# Pressure as a control on the mean nearest-neighbour distance of K2AlAuI6 (P4/mmm)

We ask at which pressure the mean nearest-neighbour distance of K2AlAuI6 (P4/mmm) reaches 2.9957 Å, within 0.0070 Å, and answer this with PBE calculations in GPAW. It should be kept in mind that the calculations were restricted to 0, 2, 4 and 6 GPa.

At 6 GPa, the initial run returns 2.9119 Å. The current value is too low, and the physics offers a clear guide here: pressure usually brings the atoms closer together. Following this, the search turns to 4 GPa, where the value is 2.9494 Å.

The last two runs, joined by a straight line, point to roughly 1.5 GPa. At 2 GPa, the closest setting available, the value is 2.9942 Å. With the result now inside the tolerance, the search ends. It required three runs in all.